Finding a crystal with a given formation energy among crystals that contain aluminium

This section identifies which of 13 crystals that contain aluminium has a formation energy of -2.2279 eV/atom, within 0.0900 eV/atom. We calculated candidates one by one with PBEsol in the unnamed code.

The candidates and their mean nearest-neighbour distance, taken from earlier calculations, are given below.

```
candidate,structure,mean nearest-neighbour distance (Å)
AlGa2N3,Pm,1.91
KAl4IO6,P6/mmm,2.00
AlCu2Ru,P-3m1,2.58
AlCuAg,Imm2,2.59
TaAlCoNi,P4mm,2.49
AlAgSi,P4/nmm,2.51
Ta2Al3,P4/m,2.70
Al5Ni2Cu3,Cm,2.42
Ti3Al2N5,C2/m,2.04
LuYAl2O6,Pmma,1.95
Ta2AlRuPb4O12,I4/mmm,2.09
AlInB2P4,Amm2,2.13
YAl3In2N6,P3m1,2.17
```

Earlier results for crystals that contain aluminium show that those with a larger mean nearest-neighbour distance mostly have a higher formation energy. We used this to guide the choice.

The first candidate is AlCu2Ru. Its formation energy is 0.0977 eV/atom. The value is too high. The next candidate, KAl4IO6, has a smaller mean nearest-neighbour distance of 2.00 Å and gives -2.2438 eV/atom. This crystal meets the target of -2.2279 eV/atom, and the search ends.